Among 12 crystals of four elements, we look for one with an effective electron mass of 0.878 mₑ within 0.030 mₑ. SCAN calculations in GPAW 26.7.0 handle one candidate after the other. All structures use geometries that PBEsol relaxed beforehand.

Earlier calculations give the minimum direct gap of each candidate, listed below.

```
candidate  structure  minimum direct gap (eV)
CaMgC2O6         R-3                     6.17
ZrHfGe2O8      I-4m2                     4.95
Sc2GaInO6         Cm                     3.36
Al2GaBN4        P3m1                     3.99
Al2BAs2P        P3m1                     0.90
ZnCdHgTe3       P3m1                     0.35
Al2GaAs2P       P3m1                     1.78
BaSi2PbO6       Amm2                     3.78
BeCdSeS         P3m1                     1.50
K2MgH2F2      I4/mmm                     5.33
Cs2YAgCl6     P4/mmm                     2.71
RbLiTa2O6       Pmm2                     2.74
```

Among crystals of four elements, a larger minimum direct gap mostly goes with a larger effective electron mass, according to earlier results. The search uses this to pick candidates.

The search begins with BaSi2PbO6, which gives 0.498 mₑ. Too low, so we choose ZrHfGe2O8, whose minimum direct gap is larger at 4.95 eV. Its result is 0.524 mₑ. Since the value is too low, we move to a larger minimum direct gap and calculate CaMgC2O6 (6.17 eV), which yields 1.653 mₑ. A linear estimate through the last two results gives a minimum direct gap of about 5.33 eV for the target. K2MgH2F2, at 5.33 eV, comes closest among those left and yields 0.713 mₑ. The search ends without a match. The results so far and the rule that guides the search indicate that the wanted crystal should have a minimum direct gap between 5.33 eV and 6.17 eV, but no untried candidate falls in that range. The closest result is that of K2MgH2F2, at 0.713 mₑ.